**Dependence of the density of Mg2ZnO3 (P-3m1) on biaxial strain in the (11-20) plane**

Calculations with optB88-vdW in SIESTA are used to identify the biaxial strain in the (11-20) plane that brings the density of Mg2ZnO3 (P-3m1) to 4.608 g/cm³, within 0.007 g/cm³. The set of permitted settings comprises -1, -0.5, 0, +0.5 and +1 % and nothing beyond these.

The first run, at 0 %, gives 4.574 g/cm³. The result so far is too low. The relation that stretching a crystal usually lowers its density determines the side on which the search continues, and the calculation at -0.5 % yields 4.609 g/cm³. The target is thereby reached within the tolerance, and the search closes after two runs. Interpolation between the runs places the exact value of 4.608 g/cm³ at about -0.486 %.